For ZnS (zinc blende), we search for the pressure that brings the mean nearest-neighbour distance to 2.306 Å. A result within 0.003 Å counts as a match. The method is Stillinger-Weber, and the program is LAMMPS 22 Jul 2025. Only the following settings are possible for the runs: 0, 2.5, 5, 7.5 and 10 GPa.

The first run is at 2.5 GPa. It gives 2.320 Å. The value so far is too high. We know that pressure usually brings the atoms closer together. So the next run used 7.5 GPa. It gave 2.295 Å. Fitting a straight line to the last two runs, we expect the target at about 5.3 GPa. We run at 5 GPa, as close as we can get. The result is 2.306 Å. This result is within the tolerance. The search took three runs in total.

The table below lists all runs in the order they were made.

```
pressure (GPa)  mean nearest-neighbour distance (Å)
2.5                                           2.320
7.5                                           2.295
5                                             2.306
```